Finding the pressure that gives Au2Bi (cubic Laves) a chosen volume per atom

Here the volume per atom of Au2Bi (cubic Laves) should come out at 19.774 Å³, within 0.040 Å³. The unknown is the pressure. We search for it with LDA runs in GPAW. Calculations can be run at 0, 2, 4 and 6 GPa, and at no other setting.

At 0 GPa, the starting point, the value is 20.597 Å³.

The result so far is too high. Physics gives a guide here: pressure lowers the volume per atom. Following it, we choose 2 GPa and obtain 20.303 Å³.

A linear estimate from the last two points puts the target near 5.6 GPa. We run at 6 GPa, the closest setting on offer, and get 19.784 Å³.

The target is met, so the search finishes.